# Screening films with (001) faces for a target ionisation energy

Which of 13 films with (001) faces has an ionisation energy of 8.9 eV, within 0.2 eV? We calculate the ionisation energy for one candidate at a time with PBE0@PBE in GPAW. Structure relaxation was done with PBEsol prior to the calculations listed here. The table lists the band gap of each candidate from earlier calculations.

| candidate | crystal structure | film | band gap (eV) |
|---|---|---|---|
| La2CdSnO6(001) | P2_1/c | 9.0 Å | 4.0 |
| SiO2(001) | – | 9 Å, O at the surface | 6.3 |
| Si3Ge(001) | P2/m | 20.1 Å, H-capped | 1.8 |
| ZrGeO4(001) | I4_1/a | 7.9 Å | 6.6 |
| Zr3Se2O4(001) | – | 8 Å, Se at the surface | 2.6 |
| NbNO(001) | P2_1/c | 5.1 Å | 3.8 |
| GeSnO4(001) | P-42_1m | 6.1 Å | 3.8 |
| TaNO(001) | C2/m | 19.2 Å | 3.6 |
| CsBSe3(001) | P2_1/c | 8.9 Å | 3.4 |
| AlN(001) | rock salt | 10.1 Å | 5.1 |
| Si3Ge2(001) | C2/m | 16.0 Å, H-capped | 2.2 |
| LaNbO4(001) | I4_1/a | 8.6 Å | 6.7 |
| RbCl(001) | rock salt | 16.3 Å | 6.8 |

Among films with (001) faces, a larger band gap mostly goes with a higher ionisation energy. Earlier results show this, and the search uses it.

Candidate 1 is Si3Ge2(001), with a result of 5.3 eV.

This is too low. So a crystal with a larger band gap is next: SiO2(001), with 6.3 eV. It gives 9.9 eV.

The last two results give a linear estimate: a band gap of about 5.4 eV. Of the candidates left, AlN(001) is closest, at 5.1 eV. It gives 6.0 eV.

The search ends without a match. Based on the results so far and the search rule, the wanted crystal should have a band gap between 5.1 eV and 6.3 eV. No untried candidate has a band gap in that range. The closest result was for SiO2(001), with 9.9 eV.